A value of the biaxial strain in the (0001) plane is looked for at which the density of BN (R3m) lies within 0.01 g/cm³ of 2.47 g/cm³. The calculations are done in GPAW 26.7.0 with LDA. Calculations can be run only at the following settings: -1, 0, +1 and +2 %.

At +2 %, the first run gives 2.33 g/cm³.

The result obtained so far is too low. This can be corrected by using the fact that stretching a crystal usually lowers its density. On that basis 0 % is chosen, giving 2.43 g/cm³.

A linear estimate from the last two runs puts the target at about -0.8 %. Since the nearest setting that can be used is -1 %, the next run is made there. It gives 2.47 g/cm³.

The difference from the target, 2.47 g/cm³, is now within the tolerance, so the search can be ended.